This search looks for the pressure at which the lattice parameter a of Ga3InSe2S2 (P3m1) comes to 3.7242 Å, within 0.0050 Å. Each run uses PBE+D3(BJ) in GPAW. Only the values 0, 1.5, 3 and 4.5 GPa can be sampled in the calculations.

We start at 0 GPa. The result is 3.7552 Å. The value is too high at this point. We moved to 3 GPa, since pressure usually shortens the lattice parameters. The new value is 3.6900 Å. A linear estimate from the last two runs puts the target near 1.4 GPa. The closest setting is 1.5 GPa. It gives 3.7209 Å. This result lies close enough to the target of 3.7242 Å. The search stops after three runs.